Let's find which of 12 crystals that contain selenium reaches a mean nearest-neighbour distance of 2.2955 Å, within 0.0200 Å. The mean nearest-neighbour distance of each candidate comes from LDA in SIESTA, one at a time.

Here's the mean atomic mass of each candidate, known before we start.

| candidate | structure | mean atomic mass (u) |
|---|---|---|
| Al3AgAs2Se2 | P-4m2 | 62 |
| ZrHfTe2Se2 | Cm | 114 |
| ZnHgTeSe | R3m | 118 |
| HfSe2 | P6_3/mmc | 112 |
| Nb2Bi2Te3Se5 | Pm | 115 |
| Nb2W2TeSe7 | Cm | 103 |
| CoSe | P4/nmm | 69 |
| TaMoSe4 | Cm | 99 |
| Cu3Ag2Se4 | P-43m | 80 |
| GeSnSe2O2 | Cmmm | 64 |
| Pb2SeS | P4/mmm | 131 |
| ZrHfSe2S2 | P3m1 | 82 |

For crystals that contain selenium, the mean atomic mass and the mean nearest-neighbour distance have mostly risen together in earlier results: a higher mean atomic mass, a larger mean nearest-neighbour distance. That tells us where to look next.

Let's begin with ZrHfTe2Se2. Its mean nearest-neighbour distance is 2.7041 Å.

The value is above the target, so we move to GeSnSe2O2, with its lower mean atomic mass of 64 u. It gives 2.1686 Å.

A straight line through the last two results puts the target at a mean atomic mass of about 76 u. Of the crystals left, Cu3Ag2Se4 comes nearest with 80 u, and it gives 2.4800 Å.

Fitting a straight line through the last two results gives a mean atomic mass near 71 u. We pick CoSe, at 69 u, the nearest one left, and get 2.2898 Å.

That is within the tolerance, so this crystal is the one we were looking for, found after four runs.